**The formation energy across crystals that contain nickel and a match to the target**

I went looking among 12 crystals that contain nickel for one with a formation energy of -0.6481 eV/atom (tolerance 0.0300 eV/atom), running SIESTA 5.4.2 with LDA on one candidate after another.

For each candidate, the mean nearest-neighbour distance is known from calculations done before:

```
candidate,mean nearest-neighbour distance (Å)
ZrAlInNi2 (Cmmm),2.5532
ZrTi2NiSi4 (Pmm2),2.4668
Ni2Pd5Si2Ge2 (P3m1),2.4055
NiRu2 (Immm),2.5656
NbNi (R-3m),2.6618
NiPd2PtSi4 (Pm),2.3561
Zr3Ti3Al2Ni (Amm2),2.6421
Ni2PdRuGe4 (Pm),2.3762
Al4Ni2AgIr (P4/mmm),2.5406
Ni8Cu2Ag2SnSb3 (I4/mmm),2.5494
Al4CoNiRu2 (R-3m),2.4851
ZrInCdNi2 (Cmmm),2.5484
```

Earlier results for crystals that contain nickel show that those with a larger mean nearest-neighbour distance mostly have a higher formation energy, so I used that to guide my choice.

I began with ZrInCdNi2 and found a formation energy of -0.2218 eV/atom. Too high. Next I took Ni2Pd5Si2Ge2, whose mean nearest-neighbour distance is smaller (2.4055 Å), and got -0.3889 eV/atom. That was too high. I tried NiPd2PtSi4 next, with a mean nearest-neighbour distance of 2.3561 Å, which is smaller, and found -0.6390 eV/atom. So this one fits, and I did not need to look further.